The aim is to find the pressure at which the minimum direct gap of P4S5 (P2_1/m) equals 2.34 eV to within 0.01 eV. Calculations were performed with r2SCAN+D3(BJ) in GPAW. Within this data set, the setting takes the values 0, 1, 2 and 3 GPa only.

At 0 GPa, the first calculation yields 2.51 eV. A value that is too high at the very end of the range leaves only the settings on one side to be tried, and the search accordingly moved to 1 GPa, where the result was 2.41 eV.

A linear estimate based on the last two runs gives about 1.7 GPa. Of the available settings, 2 GPa is closest. It yields 2.34 eV. This meets the target within the tolerance, so the search terminates.